The search covers 12 crystals that contain titanium, looking for a formation energy of −1.3961 eV/atom with a tolerance of 0.1000 eV/atom. Each candidate is calculated separately with SevenNet-0 in SevenNet.

The table gives the known mean atomic mass of every candidate.

```json
[
  {"candidate": "Ti5CN4", "structure": "Immm", "mean atomic mass (u)": 31},
  {"candidate": "Zr3TiNb2N6", "structure": "C2/m", "mean atomic mass (u)": 49},
  {"candidate": "TiW2CN2", "structure": "P-6m2", "mean atomic mass (u)": 76},
  {"candidate": "TiO2", "structure": "C2/m", "mean atomic mass (u)": 27},
  {"candidate": "TiMoGe", "structure": "R3m", "mean atomic mass (u)": 72},
  {"candidate": "ZrTiVN3", "structure": "I4mm", "mean atomic mass (u)": 39},
  {"candidate": "La2TiBiO6", "structure": "R3", "mean atomic mass (u)": 63},
  {"candidate": "ZrTiSi2O8", "structure": "I-4m2", "mean atomic mass (u)": 27},
  {"candidate": "HfTi6N7", "structure": "C2/m", "mean atomic mass (u)": 40},
  {"candidate": "TiTaCo9W", "structure": "P4mm", "mean atomic mass (u)": 79},
  {"candidate": "TiSiC2", "structure": "P3m1", "mean atomic mass (u)": 25},
  {"candidate": "Mg2TiSiO6", "structure": "R-3", "mean atomic mass (u)": 22}
]
```

Within crystals that contain titanium, those with a higher mean atomic mass have mostly shown a higher formation energy in earlier results, and the selection follows this rule.

For Mg2TiSiO6, the first candidate, the result is −2.8197 eV/atom.

With the result below the target, the search moves to a higher mean atomic mass and takes Zr3TiNb2N6 (49 u), which gives −1.4635 eV/atom.

This crystal is the one sought, which ends the search after two runs.